# Finding the strain along [0001] under uniaxial stress that gives NiO2 (CdI2 type) a chosen band gap

For NiO2 (CdI2 type), we searched for the strain along [0001] under uniaxial stress at which the band gap equals 1.703 eV to within 0.006 eV, using mTASK as implemented in VASP. The crystal structures used here had been relaxed beforehand with HSE06+D3. Runs could be performed only at -3, -1.5, 0, +1.5 and +3 %.

At 0 %, the first calculation yields 1.769 eV.
This is too high, and a single run does not show in which direction to move, so a second run was made at −3 %. It gives 1.703 eV.
This value is close enough to the target of 1.703 eV, and no further runs are needed.